Setting the c-axis phonon-limited resistivity at 300 K of Cd (hcp) by adjusting the strain along [0001] under uniaxial stress

Using PBEsol in the unnamed code, we look for the strain along [0001] under uniaxial stress that brings the c-axis phonon-limited resistivity at 300 K of Cd (hcp) to 11.5 μΩ cm, within 0.3 μΩ cm. The set of possible runs is fixed: -0.8, 0, +0.8 and +1.6 %.

The search begins with a run at 0 %, giving 13.3 μΩ cm.

That is too high, and a single run does not show which way to go, so a second run is made at -0.8 %. It gives 11.7 μΩ cm. That is close enough to the target of 11.5 μΩ cm, and the search stops after two runs.